Target: mean nearest-neighbour distance of NiB (Cmcm) equal to 1.905 Å, tolerance 0.001 Å. Variable: thickness of a film with (001) faces. Method: SevenNet-0. Program: SevenNet. Runs are available only at the following settings: 5.9, 7.4, 8.9 and 10.4 Å.

The initial calculation at 8.9 Å yields 1.896 Å.

This is below the target. One run does not show in which direction to move, so a second run is made at 7.4 Å. It gives 1.894 Å.

The value moved away from the target, so the setting is changed to the other side, 10.4 Å. Result: 1.905 Å.

This value lies within the tolerance around the target of 1.905 Å, so the search stops here.